r2SCAN calculations in VASP, done one candidate at a time, are used to find which of 14 crystals that contain tantalum has a formation energy within 0.080 eV/atom of −1.481 eV/atom.

The following table collects the mean nearest-neighbour distance of the candidates, as obtained in earlier calculations.

| candidate | structure | mean nearest-neighbour distance (Å) |
|---|---|---|
| ZrHfTaNb2N5 | Imm2 | 2.202 |
| TaMoC2 | P-6m2 | 2.215 |
| Hf2TiTaSi4 | Pmmm | 2.622 |
| Ta2WMoP4 | Pmm2 | 2.478 |
| Ta2Al3C4 | P6_3/mmc | 2.051 |
| ZrTa5C6 | P-3m1 | 2.240 |
| TaGe2 | P6_222 | 2.660 |
| TiTaGe2 | P4/mmm | 2.778 |
| TaInPb2O6 | I4/m | 2.136 |
| HfTaNb2C4 | Cmmm | 2.243 |
| Ti2TaAl2W3 | C2 | 2.569 |
| BaSrTaSnO6 | P4mm | 2.195 |
| Ta4V6SiSn | P-3m1 | 2.605 |
| Ta4CN3 | Pm-3m | 2.210 |

Earlier results for crystals that contain tantalum show that those with a larger mean nearest-neighbour distance mostly have a higher formation energy, and we use this to guide the choice.

Starting with BaSrTaSnO6, we obtain −2.812 eV/atom. Since the result is below the target, the next candidate should have a larger mean nearest-neighbour distance. We choose Ti2TaAl2W3 (2.569 Å), which gives −0.146 eV/atom. This is too high, so we move to a crystal with a smaller mean nearest-neighbour distance: ZrHfTaNb2N5, with 2.202 Å. It gives −1.477 eV/atom. With this result inside the tolerance, the search stops here, after three runs.